At which pressure does the band gap of InAlN2 (P-6m2) come to 1.324 eV? We accept results within 0.030 eV. The calculations use SCAN in VASP 6.6.1. Only the following settings are possible for the runs: 0, 4, 8 and 16 GPa.

The first run is at 0 GPa. It gives 1.093 eV. The search started at one end of the range, and the result was too low. That leaves only the settings on one side. I chose 8 GPa for the next run. The result was 1.241 eV.

Fitting a straight line to the last two runs, we expect the target at about 12.5 GPa. We run at 16 GPa, as close as we can get. The result is 1.372 eV. The settings 8 GPa and 16 GPa are neighbours. The target of 1.324 eV lies between their results. Neither result is within the tolerance. The closest one is 16 GPa, with 1.372 eV. A straight line between the two results reaches the target at about 13.1 GPa.